Among 11 crystals that contain sulfur, one with a minimum direct gap of 1.15 eV within 0.07 eV is searched for. Each candidate is calculated in turn with PBEsol using Quantum ESPRESSO. All structures had been relaxed with PBE before the values were calculated.

For each candidate, the known mean atomic mass is given in the following table.

| candidate | structure | mean atomic mass (u) |
|---|---|---|
| Zn2BeHgS4 | P3m1 | 58.58 |
| Na2S | antifluorite | 26.01 |
| Mg6Se5S | P3m1 | 47.73 |
| ZrHfGe2S8 | P2 | 55.95 |
| LaAgTeS | P2_1/c | 101.61 |
| MgCd3Se2S2 | P3m1 | 72.95 |
| ZnCd3Sn2Se5S | P3m1 | 88.91 |
| ZnBe2Cd3Se5S | P3m1 | 70.63 |
| Zn4HgS5 | R3m | 62.24 |
| Mg3Cd5SeS7 | R3m | 58.65 |
| CdSO4 | Pmn2_1 | 34.74 |

The choice is guided by a trend seen in earlier results for crystals that contain sulfur: as the mean atomic mass rises, the minimum direct gap mostly falls.

The search starts with MgCd3Se2S2, for which 0.85 eV is obtained. Since the value is too low, Zn4HgS5 is calculated next for its lower mean atomic mass of 62.24 u. The result is 0.71 eV. Zn4HgS5 does not follow the rule of thumb, as its result moved away from the target. The mean atomic mass thus does not account for everything, and the search is continued. Since the value is too low, Mg6Se5S is calculated next for its lower mean atomic mass of 47.73 u. The result is 2.50 eV. A straight line through the last two results puts the target at a mean atomic mass of about 58.67 u. Mg3Cd5SeS7 comes nearest among those left (58.65 u) and gives 1.21 eV. This matches 1.15 eV within the tolerance, so the search is concluded with this crystal.